At what biaxial strain in the (111) plane does the mean nearest-neighbour distance of CaS (rock salt) equal 2.8797 Å to within 0.0020 Å? This is determined by PET-OMat-S calculations in UPET 0.3.1. Calculations are available only at the following settings: -0.8, 0, +0.8 and +1.6 %.

The search begins at 0 %, where the value obtained is 2.8582 Å. Present result: too low. Relevant relation: stretching a crystal usually moves its atoms apart. Next setting: +1.6 %. Result at +1.6 %: 2.8789 Å. The deviation from 2.8797 Å is within the tolerance. The search is complete after two runs.